This memo reports a search among 12 crystals that contain phosphorus for one with a density of 3.3 g/cm³, to within 0.2 g/cm³. Candidates are calculated one after another with PBE using VASP 6.6.1. Each candidate's mean atomic mass is available beforehand, as listed here.

```
candidate  structure  mean atomic mass (u)
ScAl2P3       P4/mmm                    32
LiIrP4      I4_1/amd                    54
Ba2ZnP2           P1                    80
Al3BP2          R-3m                    26
Al5BP6          P31m                    28
BiP         wurtzite                   120
Si4P           Pm-3m                    29
PC5            P-31m                    15
Pb2P          Pmn2_1                   148
YCuBP         P4/mmm                    49
KCd2P2         P-3m1                    65
B3P2            Fmmm                    19
```

Earlier results for crystals that contain phosphorus show that those with a higher mean atomic mass mostly have a higher density. This guides the choice of candidates.

Starting with Al5BP6 gives a density of 2.4 g/cm³. Since the result falls short, YCuBP is chosen for its higher mean atomic mass of 49 u. Result: 4.4 g/cm³. Drawing a straight line through the last two points places the target near a mean atomic mass of 37 u. ScAl2P3 (32 u) is nearest among those left and gives 3.1 g/cm³. Since this crystal fits, the search stops after three runs.